Calculations with PBEsol, run in VASP 6.6.1, are used here to find the strain along [110] under uniaxial stress that brings the mean nearest-neighbour distance of Si (I4_1/amd) to 2.489 Å within 0.002 Å. Not every setting is open to calculation. Runs can be carried out at 0, +1.5, +3 and +4.5 % only.

To begin with, a calculation at 0 % yields 2.473 Å. It is well established that stretching a crystal usually moves its atoms apart. Given that the current value is too low, +1.5 % is the natural next choice, and it yields 2.489 Å. Close enough: the search is complete.